## Strain along [001] under uniaxial stress as a control on the transverse strain of Ba2TaBiO6 (Fm-3m)

The task is to find the strain along [001] under uniaxial stress at which the transverse strain of Ba2TaBiO6 (Fm-3m) reaches -0.249 %, within 0.030 %, using PBE calculations in VASP. Runs are possible at -1.5, -0.75, +0.75 and +1.5 % only, so the answer has to be one of these settings.

A first run is made at +0.75 % and gives -0.153 %.

With the value too high, the choice of the next setting follows from the fact that a crystal that is stretched in one direction usually shrinks across it. It is +1.5 %, with a result of -0.302 %.

No available setting reaches the target of -0.249 % within the tolerance. It lies between the results for the neighbouring settings +0.75 % and +1.5 %, but neither comes close enough. The closest is +1.5 %, with -0.302 %, and a straight line between the two results reaches -0.249 % at about +1.23 %.